Target: minimum direct gap of Y2TeO2 (I4/mmm) equal to 2.16 eV ± 0.01 eV, varying the biaxial strain in the (001) plane. Method: PBEsol, run in VASP 6.6.1. Calculations are available only at the following settings: -1, 0, +1 and +2 %.

Run 1: at 0 %, result 2.22 eV. This is too high. A single run does not show the direction of change, so a second run is made at -1 %, giving 2.25 eV.

A straight line through the last two runs reaches the target at about +2.0 %. The nearest available setting is +2 %, which gives 2.10 eV. From the last two runs a linear estimate gives about +0.8 %, so the next run is at +1 %, the nearest setting to it. It returns 2.16 eV. The deviation from 2.16 eV is within the tolerance. The search is complete after four runs.

The runs are summarized in the following table, in chronological order.

```
strain (%)  minimum direct gap (eV)
0                              2.22
-1                             2.25
2                              2.10
1                              2.16
```